### Selection from crystals of space group Pmm2 on the basis of density

This memo sets out a search among 13 crystals of space group Pmm2 for a density of 10.7 g/cm³ within 0.3 g/cm³, calculating one candidate at a time with MACE-MPA-0 in MACE 0.3.16.

Known values of mean atomic mass for the candidates are as follows.

| candidate | mean atomic mass (u) |
|---|---|
| FeCoNiPd | 69.97 |
| Ga4BiSb3 | 106.64 |
| Hf2Ti5NbSi8 | 57.12 |
| ScInN2 | 46.95 |
| HfTa3Se7O | 107.51 |
| In2Cd3Pt3 | 144.01 |
| ZnCdSeS | 72.21 |
| SrZr2SnO6 | 48.48 |
| Ga3InSb4 | 101.38 |
| Ti2PdPt | 99.31 |
| PtIrW2 | 188.75 |
| Nb2VWC4 | 58.58 |
| LiInSn2O6 | 45.52 |

The selection draws on earlier results for crystals of space group Pmm2, in which a higher mean atomic mass has mostly been accompanied by a higher density.

The first candidate is PtIrW2, with a density of 20.6 g/cm³. Being too high, this points towards a lower mean atomic mass. The candidate Ti2PdPt, with a mean atomic mass of 99.31 u, gives 10.6 g/cm³. The result lies within tolerance of the target of 10.7 g/cm³, so the search closes with this crystal.